Searching among crystals that contain aluminium for a chosen Debye temperature

The question here is which of 14 crystals that contain aluminium has a Debye temperature of 507.56 K, to within 20.00 K. I calculated the Debye temperature of the candidates one after another with PET-MAD-S 1.6, using UPET. For all candidates the mean atomic mass is available beforehand. I list it in the following table.

```json
[
  {"candidate": "Al6SbAs3N2 (P3m1)", "mean atomic mass (u)": 45},
  {"candidate": "YSc4AlN6 (P2/m)", "mean atomic mass (u)": 32},
  {"candidate": "YAlIn2N4 (I-42m)", "mean atomic mass (u)": 50},
  {"candidate": "Al2In2Se5S (C2)", "mean atomic mass (u)": 71},
  {"candidate": "BaAlPb (P-6m2)", "mean atomic mass (u)": 124},
  {"candidate": "AlGa3TlP5 (R3m)", "mean atomic mass (u)": 60},
  {"candidate": "AlInSbP (Pm)", "mean atomic mass (u)": 74},
  {"candidate": "Y3Al2InN6 (P3m1)", "mean atomic mass (u)": 43},
  {"candidate": "AlGaIn2SbAs3 (Pm)", "mean atomic mass (u)": 84},
  {"candidate": "NbAlRu2 (Heusler)", "mean atomic mass (u)": 81},
  {"candidate": "AlIrMo6 (Pm-3)", "mean atomic mass (u)": 99},
  {"candidate": "AlGa3BiSb3 (Pmm2)", "mean atomic mass (u)": 101},
  {"candidate": "AlCu2Ag (P-3m1)", "mean atomic mass (u)": 65},
  {"candidate": "Al2CoRu (P4/mmm)", "mean atomic mass (u)": 53}
]
```

I chose candidates using a trend seen in earlier results for crystals that contain aluminium: those with a higher mean atomic mass mostly have a lower Debye temperature. The first candidate was AlInSbP, for which I obtained a Debye temperature of 276.32 K. With the result too low, I selected YSc4AlN6, which has a lower mean atomic mass of 32 u. It yielded 816.25 K. A straight line through the last two results puts the target at a mean atomic mass of about 56 u. Of the remaining candidates, Al2CoRu comes closest, at 53 u, and it gave 614.22 K. A linear estimate from the last two results places the target near a mean atomic mass of 64 u. The nearest remaining candidate is AlCu2Ag, with 65 u, which gave 343.71 K. Drawing a straight line through the two most recent points, I expect the target at a mean atomic mass of roughly 58 u. I therefore calculated AlGa3TlP5, whose mean atomic mass of 60 u is the closest left, and obtained 359.78 K. The search did not yield a crystal with the target value of 507.56 K. From the trend in my results and the rule I followed, the mean atomic mass of such a crystal should lie between 53 u and 60 u, but no candidate that I have not yet computed falls there. The closest was Al2CoRu, with 614.22 K.